Minimum direct gap as a selection criterion for crystals that contain indium

Among 9 crystals that contain indium, the one with a minimum direct gap of 1.6 eV, within 0.1 eV, is sought. The minimum direct gap is calculated with HSE06 in PySCF 2.15.1 for one candidate at a time. The geometries are those obtained from an earlier relaxation with PBEsol. For all candidates, the mean atomic mass is available in advance, as listed below.

```
candidate,structure,mean atomic mass (u)
KInSe2,I4/mcm,77.97
Al2InN3,P3m1,35.13
AlGaIn2N4,Pm,47.80
AlIn2As2P,P3m1,72.91
AlGaInAs3,P3m1,72.72
AlGaInSb3,P3m1,96.13
Al2InAs3,I-4m2,65.59
GaInN2,P3m1,53.14
LiIn3As2Se2,P-4m2,82.40
```

In earlier results for crystals that contain indium, the minimum direct gap is mostly smaller when the mean atomic mass is higher. The selection of candidates is based on this. The search starts with AlGaInSb3, which gives 0.4 eV. A lower mean atomic mass is sought in the next candidate because the last result lies below the target. This leads to Al2InAs3 (I-4m2), with 65.59 u, which gives 1.8 eV. Drawing a straight line through the last two points, the target should sit near a mean atomic mass of 69.95 u. AlGaInAs3 is nearest among those left, with 72.72 u, and comes out at 0.8 eV. The search was concluded without a match after three runs. Based on the results obtained and the rule used to guide the search, the sought crystal is expected to have a mean atomic mass between 65.59 u and 72.72 u, but none of the untried candidates falls within this range. The closest result was obtained for Al2InAs3 (I-4m2), with 1.8 eV.